Which strain along [0001] under uniaxial stress puts the transverse strain of Mg5ZnTe6 (P-31m) at -0.25 %, within 0.06 %? Calculations with SG4 in VASP settle it. Runs are only available at -2, -1, +1 and +2 %.

First run at -2 %, result 0.54 %. A crystal that is stretched in one direction usually shrinks across it. With the current value too high, that points to -1 %, and the run there gives 0.27 %. Drawing a straight line through the last two results gives about +0.9 %. At +1 %, the closest setting, the result is -0.26 %. That is close enough, so the search stops after three runs.